The target is a work function of 4.00 eV, within 0.06 eV. There are 10 films with (010) faces that contain silicon to choose from. Candidates are calculated one by one, using PBEsol in VASP 6.6.1. Each candidate's mean nearest-neighbour distance comes from an earlier calculation. The table gathers these values.

| candidate | crystal structure | film | mean nearest-neighbour distance (Å) |
|---|---|---|---|
| WMo3Si8(010) | Immm | 7.8 Å | 2.522 |
| CeSi(010) | Pnma | 3.8 Å | 2.656 |
| NiPt5Si3(010) | Amm2 | 16.9 Å | 2.385 |
| HfTiSi2(010) | Pmc2_1 | 15.3 Å | 2.502 |
| Ni3Pt2Si5(010) | – | 8 Å, Pt at the surface | 2.319 |
| TiPdSi2(010) | Pmc2_1 | 14.3 Å | 2.427 |
| NiPtSiGe(010) | Pmc2_1 | 5.9 Å | 2.324 |
| TiSi2(010) | Fddd | 6.1 Å | 2.502 |
| TiSi(010) | Cmmm | 12.4 Å | 2.618 |
| Y2AlSi2Sn(010) | C2/m | 8.3 Å | 2.723 |

For films with (010) faces that contain silicon, earlier results link two properties. When the mean nearest-neighbour distance is larger, the work function is mostly smaller. The search follows this trend.

The first calculation is for Ni3Pt2Si5(010). It gives a work function of 5.05 eV. That is too high. So the next crystal should have a larger mean nearest-neighbour distance. The choice is HfTiSi2(010), with a mean nearest-neighbour distance of 2.502 Å. It gives 3.98 eV. This is the crystal we were looking for.